**Share of O replaced by F required for a target distance to the site's neighbours of RuO2 (rutile)**

The share of O replaced by F is sought at which RuO2 (rutile) has a distance to the site's neighbours of 2.095 Å within 0.006 Å. Each run is a PBEsol calculation in Quantum ESPRESSO 7.5. Runs can be performed at 0, 6.25, 12.5 and 25 % and at no other setting.

The first run, at 0 %, gives 1.960 Å. With the first run at an extreme setting giving too low a value, the search can continue on one side only. It continues with 12.5 %, which gives 2.094 Å. The result is within the tolerance, so the search stops here, after two runs.